We search for the thickness of a film with (010) faces at which the band gap of Sc2S3 (C2/m) reaches 0.99 eV within 0.02 eV, using vdW-DF-cx calculations in SIESTA. All calculations use structures that we first relax with PBEsol. The available settings are limited to 5.5, 10.9, 16.4 and 21.9 Å.

The first run, at 5.5 Å, gives 1.44 eV.

Since the first run starts from the edge of the range and gives too high a value, the search can only move one way. The run with 16.4 Å follows and gives 1.04 eV.

The value moves toward the target but does not reach it. We go further, to 21.9 Å, and obtain 0.99 eV.

This satisfies the tolerance, and the search concludes.